Here is how I looked for the biaxial strain in the (001) plane that brings the minimum direct gap of Si3GeO8 (C2) to 6.565 eV, within 0.004 eV. All runs used HSE06@PBE in GPAW 26.7.0. Before these calculations, I relaxed the structures with PBEsol. For the setting itself, the options are limited to -2, -1, 0, +1 and +2 %.

First I tried 0 % and got 6.550 eV. Since the value was too low and a single run gives no direction, I tried -1 % next and got 6.567 eV. With 6.567 eV at -1 %, the target of 6.565 eV is reached, in two runs altogether.